Which of 13 crystals of space group Pa-3 has a lattice parameter a of 7.107 Å, within 0.070 Å? We calculated the lattice parameter a with r2SCAN+rVV10 in VASP, one candidate at a time.

Below, each candidate is listed together with its known mean atomic mass.

\begin{tabular}{lr}
\hline
candidate & mean atomic mass (u) \\
\hline
PdSe2 & 88.12 \\
N & 14.01 \\
VTe2 & 102.05 \\
HfS2 & 80.87 \\
NiSe2 & 72.21 \\
HfTe2 & 144.56 \\
PdS2 & 56.85 \\
SnO2 & 50.24 \\
WS2 & 82.65 \\
PdTe2 & 120.54 \\
TiSe2 & 68.60 \\
Te2C & 89.07 \\
CS2 & 25.38 \\
\hline
\end{tabular}

Among crystals of space group Pa-3, a higher mean atomic mass has mostly been found together with a larger lattice parameter a in earlier results, and the selection of candidates was guided accordingly.

For NiSe2, the first candidate, the calculation yields 5.894 Å. With the value below the target, the search moved to HfTe2, a crystal with a higher mean atomic mass (144.56 u), which gives 7.071 Å. With the tolerance met, this crystal is identified as the one sought.